**Finding a crystal with a set Fermi velocity among crystals that contain iron**

The question in this part is which of 12 crystals that contain iron has a Fermi velocity of 3.732 ×10⁵ m/s, within 0.100 ×10⁵ m/s, where the Fermi velocity is calculated for one candidate at a time with MS2 in VASP. The crystal structures used here had already been relaxed with PBE before these calculations were carried out. The following table gives the mean atomic mass of each candidate, which was known before the search.

\begin{tabular}{lr}
\hline
candidate & mean atomic mass (u) \\
\hline
FeNi3 (Cu3Au type) & 58.0 \\
FeNi (R-3m) & 57.3 \\
FeCoB2 (Amm2) & 34.1 \\
FePd2 (P-3m1) & 89.6 \\
FeCo2 (P-3m1) & 57.9 \\
FePt3 (Cu3Au type) & 160.3 \\
FePt2 (P-3m1) & 148.7 \\
FeCo (CsCl type) & 57.4 \\
FeCuSe2 (P3m1) & 69.3 \\
FeNi (CsCl type) & 57.3 \\
FeCo3 (Cu3Au type) & 58.2 \\
Mn2FeIr (Heusler) & 89.5 \\
\hline
\end{tabular}

For crystals that contain iron, earlier results indicate that a higher mean atomic mass usually goes together with a higher Fermi velocity. This helped in deciding which candidate to try.

The search begins with FeCo3, for which the calculation gives 4.531 ×10⁵ m/s. The result is too high, which points to a lower mean atomic mass. The next candidate is therefore FeCoB2, with a mean atomic mass of 34.1 u, and it gives 2.748 ×10⁵ m/s. The result is too low, which points to a higher mean atomic mass. The next candidate is therefore FeNi3, with a mean atomic mass of 58.0 u, and it gives 3.799 ×10⁵ m/s. That is within the tolerance, which identifies this crystal as the one being searched for.